We want the biaxial strain in the (0001) plane at which HgCdSe2 (R3m) has a density of 6.92 g/cm³, to within 0.01 g/cm³. The runs below use PBEsol in GPAW. Keep in mind that the calculations are available at -3, -2, -1 and 0 % and at no other settings.

A first calculation at -3 % returns 7.08 g/cm³.

At this point the result is too high. It is known that stretching a crystal usually lowers its density. Following that, the next run uses -2 %, and the value there is 7.00 g/cm³.

From a linear estimate through the last two points, the target should be reached at roughly -1.0 %. Running at the nearest setting, -1 %, gives 6.93 g/cm³.

This falls inside the tolerance, so no further runs are needed. In total the search took three runs.